### Searching crystals that contain silicon for a chosen volume per atom

Here is our question. Which of 12 crystals that contain silicon has a volume per atom of 11.7 Å³, within 0.2 Å³? We calculate the volume per atom for one candidate at a time, using LDA in VASP.

Each candidate has a known mean atomic mass. The following table lists them.

| candidate | mean atomic mass (u) |
|---|---|
| VCo2Si2 (I4/mmm) | 45.00 |
| NbWSi4 (C2/m) | 64.85 |
| Ni3RuSi3Ge (R3) | 54.25 |
| ZrHf2SiO8 (Pmm2) | 50.36 |
| Mn3Pd3Si2Ge (P-6) | 68.10 |
| SiGeSn2O8 (Cmm2) | 38.84 |
| CoNiRuSi6 (P3m1) | 43.02 |
| NiIr2Si6 (Immm) | 67.96 |
| WSiGe (Cmcm) | 94.85 |
| Si3GeSnC3 (Pm) | 38.95 |
| AlNi6Si (P4/mmm) | 50.90 |
| NiRuSi2 (Pmn2_1) | 53.98 |

Earlier work on crystals that contain silicon gives us a hint. If the mean atomic mass is higher, the volume per atom is mostly larger as well. We follow this hint when choosing.

We start with WSiGe. The calculation gives 14.0 Å³.

The result is above what we want. We turn to Mn3Pd3Si2Ge, which has a lower mean atomic mass of 68.10 u. Its calculation gives 13.4 Å³.

This result is too high. So we pick a crystal with a lower mean atomic mass. We choose ZrHf2SiO8, whose mean atomic mass is 50.36 u. It gives 10.2 Å³.

By a straight line through the last two points, the target lies near 58.68 u in mean atomic mass. Ni3RuSi3Ge (54.25 u) is nearest and gives 11.7 Å³.

So this crystal matches the target of 11.7 Å³. We can stop the search now.